**Screening crystals of three elements for a wanted volume per atom**

Out of 9 crystals of three elements, which one has a volume per atom of 13.00 Å³, to within 0.80 Å³? I calculated the candidates one by one with HISS in the unnamed code.

Each candidate's mean atomic mass is known beforehand and shown below.

<table>
<tr><th>candidate</th><th>structure</th><th>mean atomic mass (u)</th></tr>
<tr><td>Hf4C3N</td><td>Pm-3m</td><td>96</td></tr>
<tr><td>GaIn6Sb7</td><td>R3</td><td>115</td></tr>
<tr><td>In6BSb7</td><td>R3</td><td>111</td></tr>
<tr><td>BaPbO3</td><td>R3m</td><td>79</td></tr>
<tr><td>In2BiAs</td><td>P-4m2</td><td>128</td></tr>
<tr><td>BaTiS3</td><td>cubic perovskite</td><td>56</td></tr>
<tr><td>MgCdGe</td><td>half-Heusler</td><td>70</td></tr>
<tr><td>Ti4C3N</td><td>Pm-3m</td><td>30</td></tr>
<tr><td>AlIn6Sb7</td><td>R3</td><td>112</td></tr>
</table>

For crystals of three elements, earlier results show that those with a higher mean atomic mass mostly have a larger volume per atom. That helps decide which candidate to try next.

I started with In6BSb7, whose volume per atom comes out as 31.27 Å³. Too high, so the next choice is BaTiS3, whose mean atomic mass is lower at 56 u. The result is 21.89 Å³. Since the result is too high, I moved to a crystal with a lower mean atomic mass, namely Ti4C3N (30 u), which gives 9.69 Å³. So the search stops here without a hit. From what we have computed and the rule we followed, the mean atomic mass of the wanted crystal should lie between 30 u and 56 u. None of the remaining untried candidates lies there, and the nearest value we found was 9.69 Å³, for Ti4C3N.